# Matching a target maximum atomic spin moment within films with (001) faces

Calculations with PBEsol+SOC in VASP 6.6.1 are used, one candidate at a time, to find which of 8 films with (001) faces reaches a maximum atomic spin moment of 2.0 μB, allowing 0.1 μB. Structural relaxation was done separately, with PBEsol, prior to the calculations reported here. The table below lists the density of states near the Fermi level for each candidate, taken from earlier calculations.

| candidate | crystal structure | film | DOS within 0.2 eV of the Fermi level (states/eV per atom) |
|---|---|---|---|
| TiVCo(001) | – | 10 Å, V at the surface | 1.5 |
| AlFe4Si2(001) | – | 10 Å, Si at the surface | 0.6 |
| TiNbCo(001) | – | 10 Å, Nb at the surface | 1.3 |
| Al3Fe4(001) | – | 10 Å, Al at the surface | 0.7 |
| YMnS2(001) | – | 11 Å, Mn at the surface | 0.4 |
| Ti2Co(001) | – | 10 Å, Ti at the surface | 1.4 |
| Co4Ni(001) | C2/m | 10.5 Å | 1.3 |
| ZrTiCo(001) | – | 10 Å, Zr at the surface | 1.1 |

For films with (001) faces, earlier calculations indicate that where the density of states near the Fermi level is higher, the maximum atomic spin moment is mostly smaller. This trend steers the search. Starting with Ti2Co(001), the calculation gives 0.1 μB. To bring the result up, a crystal with a lower density of states near the Fermi level is needed, and Al3Fe4(001), with a density of states near the Fermi level of 0.7 states/eV per atom, gives 2.0 μB. This meets the target of 2.0 μB within the tolerance, so this crystal is the match, after two runs.